Screening crystals of space group R3m for a wanted volume per atom

We want to find, among 17 crystals of space group R3m, one with a volume per atom of 17.0 Å³ (within 0.9 Å³). Each candidate is calculated in turn using rev-vdW-DF2 in VASP 6.6.1.

The table below lists the mean atomic mass of each candidate, which is known in advance.

```
candidate	mean atomic mass (u)
SiPbSb2	119.70
GaTlTeSe	120.17
AlBiSb2Te6	124.51
Hf2Si3Sn2C3	71.47
AlInAsCl	63.04
BiSb3Se6	104.81
GeSnSb2S5	66.13
KIO3	42.80
PbBi2Te4	162.22
TiNbCN	41.70
ScCuH2F2	24.75
In2SeS	85.17
InSe	96.90
KScH2F2	20.68
Ga2TeSe2	85.00
ZnSnTeSe	97.67
InSnBiTe4	136.13
```

To choose the next candidate, it helps that for crystals of space group R3m a higher mean atomic mass has mostly gone with a larger volume per atom in earlier results.

For the first calculation I took TiNbCN. The result is 10.5 Å³. That is too low, so the next candidate should have a higher mean atomic mass: Hf2Si3Sn2C3, with 71.47 u. It gives 16.5 Å³. That is within tolerance, so this crystal is the answer to the search.